Calculations with SevenNet-0, carried out in SevenNet 0.13.0 for one candidate after another, are used to find which of 10 crystals that contain tin has a formation energy of -0.41 eV/atom within 0.09 eV/atom.

Each candidate has a volume per atom known from earlier calculations. These values appear in the following table.

| candidate | volume per atom (Å³) |
|---|---|
| ScMn6Sn6 (P6/mmm) | 17.5 |
| Ag2PdSn (Pm) | 18.4 |
| Zn3Pt10Sn3 (Amm2) | 16.5 |
| TaAlSn2O6 (Fm-3m) | 12.2 |
| Sn6O (P-31c) | 23.5 |
| SiGeSn2O8 (I-4m2) | 11.5 |
| SnSiO4 (Pmma) | 22.7 |
| Si3GeSn4 (Pm) | 28.0 |
| Si5Ge2Sn (R3m) | 22.7 |
| Si2Sn (I4/mmm) | 20.5 |

Among crystals that contain tin, a larger volume per atom has mostly gone together with a higher formation energy in earlier results, and the search makes use of this.

The search starts with TaAlSn2O6. Its formation energy is -2.14 eV/atom.

Since the value falls short of the target, the search moves to Si2Sn, whose volume per atom of 20.5 Å³ is larger. Its result is 0.31 eV/atom.

Drawing a straight line through the last two points, one expects the target at a volume per atom of roughly 18.1 Å³. The nearest remaining crystal is Ag2PdSn, with 18.4 Å³, which yields -0.21 eV/atom.

According to a straight line through the two most recent results, the target corresponds to a volume per atom of about 17.6 Å³. Of the crystals not yet calculated, ScMn6Sn6, with 17.5 Å³, lies nearest, and it gives -0.15 eV/atom.

The result for ScMn6Sn6 moved away from the target, against the rule of thumb, so the volume per atom is evidently not all that counts. The search therefore continues. Since the value exceeds the target, the search moves to Zn3Pt10Sn3, whose volume per atom of 16.5 Å³ is smaller. Its result is -0.40 eV/atom.

Here the target of -0.41 eV/atom is met, and the crystal in question has been found after five runs.